**Screening of crystals of four elements for a chosen formation energy**

Among 11 crystals of four elements, one with a formation energy of -1.038 eV/atom, within 0.040 eV/atom, was sought by calculating candidates in sequence with CP2K and LDA.

The candidates and their known mean atomic masses are as follows.

| candidate | mean atomic mass (u) |
|---|---|
| Ga4SbAsP2 (I-4) | 67.19 |
| CoMoSe2S2 (Cm) | 62.82 |
| Sn2NClF4 (Pmmm) | 45.36 |
| Al2GaBAs4 (Pmm2) | 54.27 |
| ZrSi3Ge2N8 (Pm) | 30.91 |
| AlGaAsP (Pm) | 50.65 |
| ZrSiN2O (Cm) | 32.66 |
| Zn3HgTe2Se2 (P3m1) | 101.23 |
| Hg6TeSeS4 (P3m1) | 128.20 |
| Zn2AlAgS4 (I-42m) | 49.23 |
| GaIn2Sb2As (Pmn2_1) | 102.97 |

The choice was guided by earlier results for crystals of four elements, in which a higher mean atomic mass mostly came with a higher formation energy.

A first calculation for Sn2NClF4 gave -1.255 eV/atom.

To bring the value up, I chose Al2GaBAs4, whose mean atomic mass is higher at 54.27 u. Its result was -0.196 eV/atom.

A straight line through the last two results put the target at a mean atomic mass of about 47.19 u. Of the remaining candidates, Zn2AlAgS4 came nearest (49.23 u) and gave -0.902 eV/atom.

The results and the search rule place the wanted crystal at a mean atomic mass between 45.36 u and 49.23 u. Because no untried candidate lies in that range, the search ends here after three runs. Of the crystals computed, Zn2AlAgS4 came nearest, at -0.902 eV/atom.